# The pressure at which KMgF3 (cubic perovskite) reaches a given density

The runs below search for the pressure that gives KMgF3 (cubic perovskite) a density of 3.228 g/cm³, allowing 0.020 g/cm³ either way. They were done with PET-OMat-S in UPET. The settings covered by the runs are 0, 3, 6 and 9 GPa. No other settings can be checked with this data.

The first run, at 0 GPa, gives 3.003 g/cm³.
The current value is too low, and pressure raises the density. The search therefore moves to 6 GPa, which gives 3.239 g/cm³.
That meets the target: at 6 GPa, the result is 3.239 g/cm³. The search took two runs.